The task is to find the share of Ni replaced by Cu at which Co3Ni5 (P2/m) has a lattice parameter c of 5.623 Å, within 0.004 Å, using EAM calculations in LAMMPS 22 Jul 2025. The calculations can only be run at a fixed set of settings: 0, 20, 60, 80 and 100 %.

Starting at 100 %, the calculation gives 5.655 Å. With the first run at a limit of the range and its value too high, the remaining candidates all lie on one side. Trying 80 % next gives 5.640 Å. A linear estimate puts the target at about 57 %. With 60 % as the closest available setting, the calculation returns 5.623 Å. That is within the tolerance, so the search ends after three runs.

The table below lists every run described above, in the order in which it was made.

| share replaced (%) | c (Å) |
|---|---|
| 100 | 5.655 |
| 80 | 5.640 |
| 60 | 5.623 |